Finding the share of Al replaced by Ga at which MgAl2O4 (spinel) reaches a target lattice parameter a

Finding the share of Al replaced by Ga at which the lattice parameter a of MgAl2O4 (spinel) is 8.18 Å, within 0.01 Å, took several PBEsol calculations in VASP, which I describe below. The settings open to us are 0, 25, 50, 75 and 100 %, and no other values can be run.

My starting point was 75 %, and the result there was 8.30 Å.

Since the result was too high and one point alone gives no direction, I added a run at 25 %, which came out at 8.17 Å. Since this lies within the tolerance, the search was complete after two runs.